Setting the maximum atomic spin moment of Mn4SiGe3 (R3) by varying the biaxial strain in the (11-20) plane

The biaxial strain in the (11-20) plane at which the maximum atomic spin moment of Mn4SiGe3 (R3) reaches 2.13 μB, within 0.01 μB, is sought by calculations with PBE in the unnamed plane-wave code. Calculations are available for -1.5, 0, +1.5 and +3 % only.

The first calculation, at +3 %, results in 2.17 μB. The first run was made at the extreme setting and gave a value that is too high, so only settings on one side remain. The next run, at 0 %, gives 2.03 μB. A straight line through the last two runs reaches the target at about +2.1 %. The nearest available setting, +1.5 %, gives 2.11 μB. No setting meets the target. The neighbouring settings +1.5 % and +3 % give results on either side of 2.13 μB, but neither lies within the tolerance. The closer of the two is +1.5 %, with 2.11 μB. Linear interpolation between them reaches the target at about +2.0 %.